### Si5GeN8 (Pm): adjusting biaxial strain in the (001) plane to reach a required in-plane stress

In this example, runs with r2SCAN in VASP 6.6.1 are made at different settings of biaxial strain in the (001) plane until the in-plane stress of Si5GeN8 (Pm) lies within 0.90 GPa of 5.22 GPa. Only the settings -2, -1, +1 and +2 % can be computed.

Starting at -2 %, the calculation gives -9.77 GPa. The current value is too low, and more stretching needs more tensile stress. Accordingly, +1 % is chosen next. It gives 4.82 GPa. The answer is therefore +1 %, which gives 4.82 GPa. The search required two runs.